**On the choice of biaxial strain in the (001) plane that gives UWB4 (Cmmm) a desired volume per atom**

Calculations with PBEsol in the unnamed code are used to determine the biaxial strain in the (001) plane at which UWB4 (Cmmm) attains a volume per atom of 10.341 Å³, to within 0.010 Å³. It should be kept in mind that the available settings are restricted to 0, +1, +2 and +3 %, and no calculation can be performed between or beyond them.

The search opens with a run at 0 %, which gives 10.245 Å³. It is known that stretching a crystal usually gives it more volume. With the current value too low, this fixes the side on which the search must continue, and the run with +1 % returned 10.348 Å³. This meets the target 10.341 Å³ within the tolerance, which concludes the search after two runs. If one interpolates between the runs, the value of exactly 10.341 Å³ corresponds to about +0.93 %.